### Screening sulfur-doped crystals for a target change in volume per atom

Search among 13 sulfur-doped crystals for a change in volume per atom of 2.9 %, within 0.2 %. Method: r2SCAN in the unnamed code, one candidate per run. Distance to the site's neighbours from earlier calculations, by candidate:

| candidate | crystal structure | defect | mean distance to neighbours (Å) |
|---|---|---|---|
| Ba3SrH6Se12N2 | P-6 | S-doped, cell of 24 atoms | 1.653 |
| MgTa2O6 | P4_2/mnm | S-doped, cell of 36 atoms | 2.325 |
| Ge3N4 | P31c | S-doped, cell of 28 atoms | 2.344 |
| Sc3Ga2InN6 | P3m1 | S-doped, cell of 48 atoms | 2.388 |
| ZnWO4 | P2/c | S-doped, cell of 24 atoms | 2.237 |
| ZnAl2O4 | spinel | S-doped, cell of 28 atoms | 2.222 |
| Ni2SiO4 | spinel | S-doped, cell of 28 atoms | 2.084 |
| Ta2WMoC4 | Amm2 | S-doped, cell of 24 atoms | 2.360 |
| Si2Ge3SnN8 | Pm | S-doped, cell of 28 atoms | 2.287 |
| Pb4TeSe3 | Cmmm | S-doped, cell of 32 atoms | 3.040 |
| TiSe | NiAs type | S-doped, cell of 36 atoms | 2.481 |
| Zr5Sn2C3 | R-3m | S-doped, cell of 30 atoms | 2.498 |
| LiNbO3 | R3c | S-doped, cell of 40 atoms | 2.356 |

For sulfur-doped crystals, earlier results indicate that changes in volume per atom mostly fall as distances to the site's neighbours rise. Candidates are chosen accordingly.

The first candidate is S-doped Si2Ge3SnN8, with a change in volume per atom of 4.5 %. Above target. S-doped Sc3Ga2InN6, whose distance to the site's neighbours is larger at 2.388 Å, gives 2.4 %. By a linear estimate from the last two results, the target lies at about 2.364 Å in distance to the site's neighbours. Next is S-doped Ta2WMoC4 (2.360 Å): 2.9 %. With a target of 2.9 %, this crystal meets the criterion, and no further crystals are needed.